## Finding the pressure that gives Al2GaInSbAs3 (P2_1) a target density

We want the density of Al2GaInSbAs3 (P2_1) to come to 4.978 g/cm³, give or take 0.020 g/cm³, and we look for the pressure that does this. Each run is a PBEsol calculation in Quantum ESPRESSO 7.5. Only 0, 1.5, 3, 4.5 and 6 GPa can be chosen as settings for a run.

Our first calculation is at 0 GPa. It gives 4.769 g/cm³. The current value is too low, and since pressure raises the density, we choose 1.5 GPa for the next run. It yields 4.874 g/cm³.

A linear estimate from the last two runs puts the target near 3.0 GPa. We run at 3 GPa, the closest available setting, and get 4.978 g/cm³. That is within the tolerance, and the search ends here.